This search looks for the share of Sn replaced by Pb that brings the formation energy of Si4Ge3Sn4C5 (Pm) to 0.55 eV/atom. A deviation of up to 0.01 eV/atom is accepted. All runs use r2SCAN in the unnamed code. Calculations could be carried out at 0, 25, 50, 75 and 100 % and at no other settings.

The first run, at 0 %, gives 0.47 eV/atom.
Since the first setting lies at one end of the range, a result that is too low leaves only one side open. The search moves to 25 %. This run gives 0.50 eV/atom.
A straight line through the last two runs reaches the target at about 67 %. The nearest available setting is 75 %. It gives 0.61 eV/atom.
The last two runs suggest, on a straight line, a setting of about 48 %. The closest available choice is 50 %, which gives 0.56 eV/atom.
The tolerance is met, and the search stops after four runs.